We seek the thickness of a film with (110) faces at which the mean nearest-neighbour distance of TiRu (CsCl type) reaches 2.5916 Å within 0.0030 Å, using calculations with PET-OMAD-S in UPET. Runs exist for 4.3, 8.6, 12.9 and 17.2 Å and for no other setting.

The first run, at 8.6 Å, gives 2.5732 Å. The value is too low. Since a single run gives no direction, a second run follows at 12.9 Å, giving 2.5902 Å. At 12.9 Å, the result of 2.5902 Å meets the target. The search took two runs.